At which biaxial strain in the (10-10) plane does the density of Zn2GeSnO6 (R3) come to 6.35 g/cm³, within 0.01 g/cm³? I tried to answer this with SevenNet-0 calculations in SevenNet. I could only run the calculations at -0.8, 0, +0.8 and +1.6 %, so the answer has to come from those settings.

I started at +1.6 % and got 6.30 g/cm³.

So far the value was too low. It is well established that stretching a crystal usually lowers its density, so the next setting to try was +0.8 %, and it gave 6.35 g/cm³.

This falls within the tolerance, and I stopped there.